# Screening crystals of space group Fm-3m by elastic constant C44

The aim is to find, among 11 crystals of space group Fm-3m, a crystal whose elastic constant C44 comes to 101.49 GPa within 4.00 GPa. The elastic constant C44 of one candidate at a time is calculated with PBE in CP2K. For each candidate, the formation energy is already available from earlier calculations and is collected in the table that follows.

| candidate | formation energy (eV/atom) |
|---|---|
| Cs2WCl6 | -1.463 |
| Ca6SnPbO2 | -1.571 |
| Li3Ga | -0.209 |
| Ba2HfTiS6 | -1.797 |
| K2TaSbO6 | -2.012 |
| Ba2TiSnO6 | -2.579 |
| Ba6SnPbO2 | -1.392 |
| K2ReCl6 | -1.377 |
| Sr6SnPbO2 | -1.457 |
| K2AlAgCl6 | -1.562 |
| Ba2TiPbO6 | -2.381 |

Since earlier results for crystals of space group Fm-3m show that those with a higher formation energy mostly have a lower elastic constant C44, the formation energy served as a guide in choosing the next candidate.

The first candidate is Li3Ga, which gives 30.14 GPa. The value falls short, so Sr6SnPbO2 is calculated next, as its formation energy of -1.457 eV/atom is lower. This gives 37.43 GPa. To bring the value up, the search turns to Ba2TiSnO6, which has a lower formation energy of -2.579 eV/atom. Its result is 104.25 GPa. With this the search ended, since this crystal meets the target of 101.49 GPa, after three runs in total.